Which shear strain between [1-100] and [11-20] brings the mean nearest-neighbour distance of Li2TaNbO6 (R3) to 1.9303 Å, give or take 0.0005 Å? The answer comes from PET-OMAD-S calculations in UPET 0.3.1. At present, the runs are limited to 0, +1.5, +3 and +4.5 %.

The search opens with a run at +4.5 %, which gives 1.9207 Å. Starting from an end of the range produced a value that was too low, so all remaining candidates lie on one side. Next in line is +3 %, with a result of 1.9240 Å. A straight line through the last two runs reaches the target at about +0.1 %. The nearest available setting is 0 %, which gives 1.9305 Å. Since this lies within the tolerance of the target, no further runs are needed.

For reference, the runs described above appear in the following table in the sequence in which they were performed.

| strain (%) | mean nearest-neighbour distance (Å) |
|---|---|
| 4.5 | 1.9207 |
| 3 | 1.9240 |
| 0 | 1.9305 |